The question for TaAs (I4_1md) is at which biaxial strain in the (001) plane its mean nearest-neighbour distance reaches 2.5991 Å, within 0.0005 Å. We are answering it with PBEsol calculations in GPAW. Only -1, 0, +0.5 and +1 % are open to us as settings for the runs.

At 0 %, the starting point, the result is 2.5973 Å.

So far the result is too low. Since stretching a crystal usually moves its atoms apart, we moved to +1 % next, and that gave 2.6023 Å.

The linear estimate from the two most recent runs is about +0.36 %, so we went to the nearest available setting, +0.5 %. That gives 2.5991 Å.

With that inside the tolerance, we can stop. The search used three runs altogether.